# Screening crystals that contain tellurium for a set maximum zone-centre phonon frequency without LO shift

Which of 11 crystals that contain tellurium has a maximum zone-centre phonon frequency without LO shift of 205.9 cm⁻¹, within 8.0 cm⁻¹? We calculate the maximum zone-centre phonon frequency without LO shift with PET-OMat-S in UPET, one candidate at a time. For every candidate, the mean atomic mass is known in advance and listed below.

| candidate | mean atomic mass (u) |
|---|---|
| MgZn2Hg2Te5 (I-4m2) | 119.4 |
| MgPb2Te2Se (P-3m1) | 128.8 |
| Mn2TeS (P3m1) | 67.4 |
| Al2TeN (R-3m) | 48.9 |
| NaLiIn2Te2 (P-3m1) | 85.8 |
| Zn3Cd3TeS5 (P3m1) | 68.4 |
| HgPb4Te4Se (R3m) | 161.9 |
| Mg3Zn2CdTe6 (P3m1) | 90.1 |
| SnPb2Te2Se (Imm2) | 144.5 |
| MgZnHgTe3 (Imm2) | 112.2 |
| PdPtTe2S2 (P2/m) | 103.5 |

For crystals that contain tellurium, earlier results point to an opposite trend: a higher mean atomic mass mostly means a lower maximum zone-centre phonon frequency without LO shift. That trend guides our choice.

The search opens with Zn3Cd3TeS5, whose calculated maximum zone-centre phonon frequency without LO shift is 316.3 cm⁻¹. Too high. The next candidate should have a higher mean atomic mass, so we pick MgZnHgTe3, with 112.2 u, and get 259.2 cm⁻¹. Drawing a straight line through the last two results, we expect the target near a mean atomic mass of 153.1 u. The closest remaining candidate is SnPb2Te2Se, at 144.5 u, which gives 112.2 cm⁻¹. From a straight line through the previous two results, the target should sit at a mean atomic mass near 123.9 u. The best match left is MgZn2Hg2Te5, whose mean atomic mass is 119.4 u, and it gives 267.2 cm⁻¹. Joining the last two results with a straight line points to a mean atomic mass of about 129.3 u. Among the remaining crystals, MgPb2Te2Se is closest with 128.8 u. It yields 202.0 cm⁻¹. This is the crystal that meets the target, found after five runs.